### The elastic constant C12 of crystals that contain zirconium and the selection of a candidate

The question here is which of 9 crystals that contain zirconium has an elastic constant C12 of 73.80 GPa, within 5.00 GPa. The elastic constant C12 is calculated for one candidate at a time with PET-OMAD-S in UPET 0.3.1.

Listed in the following table is the mean nearest-neighbour distance of each candidate, as obtained in earlier calculations.

```
candidate        mean nearest-neighbour distance (Å)
ZrVWC3 (P3m1)                                   2.16
ZrTiC2 (P4/mmm)                                 2.24
ZrVC2 (P4/mmm)                                  2.20
ZrV2N3 (I4/mmm)                                 2.00
Sr6ZrO8 (Fm-3m)                                 2.34
Zr3HfWC5 (R3m)                                  2.28
Zr3C2 (R-3c)                                    2.29
Zr2HfN3 (P-6m2)                                 2.26
ZrAg (P4/nmm)                                   2.87
```

For crystals that contain zirconium, earlier results indicate that a larger mean nearest-neighbour distance usually comes with a lower elastic constant C12. The search uses this as a guide. First, Sr6ZrO8 is calculated, giving an elastic constant C12 of 52.30 GPa. Too low a result points to a smaller mean nearest-neighbour distance, and ZrVC2, at 2.20 Å, is calculated next, yielding 184.94 GPa. Drawing a straight line through the last two results places the target near a mean nearest-neighbour distance of 2.32 Å. The closest remaining candidate is Zr3C2, with 2.29 Å, which yields 128.03 GPa. Taken together, the three runs narrow the expected mean nearest-neighbour distance of the wanted crystal to the range between 2.29 Å and 2.34 Å, with 73.80 GPa as the aim. None of the candidates not yet tried lies in that range, so the search stops here. The closest value obtained was 52.30 GPa, for Sr6ZrO8.